For ReMo4 (C2/m), the question is which biaxial strain in the (001) plane brings the strain normal to the plane to -0.86 %, within 0.10 %. Runs with PET-OMat-S in UPET settle it. We are restricted to the settings -1, -0.5, +0.5 and +1 %, since these are the only ones for which calculations can be run.

We begin at +0.5 % and obtain -0.47 %. It helps here to recall that a crystal that is stretched in a plane usually gets thinner across it. The value obtained so far is too high, so the next run uses +1 %, on the side this indicates, and yields -0.91 %. The target of -0.86 % is thus met within the tolerance, and the search ends.